Among 14 crystals with the cubic Laves structure, we look for one with a formation energy of -0.558 eV/atom, within 0.030 eV/atom. The formation energy is calculated with r2SCAN using the unnamed plane-wave code, for one candidate after another. The following table shows the mean nearest-neighbour distance of the candidates, as found in earlier calculations.

| candidate | mean nearest-neighbour distance (Å) |
|---|---|
| ErAl2 | 2.910 |
| ThRh2 | 2.848 |
| ScGa2 | 2.785 |
| Cu2Au | 2.566 |
| Cu2Ag | 2.571 |
| NbCr2 | 2.585 |
| TiZn2 | 2.646 |
| ThCo2 | 2.682 |
| SrRh2 | 2.875 |
| LuAl2 | 2.880 |
| TaZn2 | 2.632 |
| HfZn2 | 2.723 |
| ZrV2 | 2.740 |
| RbBi2 | 3.605 |

Earlier results for crystals with the cubic Laves structure show that those with a larger mean nearest-neighbour distance mostly have a lower formation energy, and this guides the choice of candidates.

First we calculate Cu2Au and obtain 0.019 eV/atom.

Too high. ErAl2, with a larger mean nearest-neighbour distance of 2.910 Å, comes next. It yields -0.592 eV/atom.

A straight line through the last two results puts the target at a mean nearest-neighbour distance of about 2.891 Å. Of the remaining candidates, LuAl2 comes nearest, with 2.880 Å, and gives -0.554 eV/atom.

This crystal therefore meets the target, and the search stops after three runs.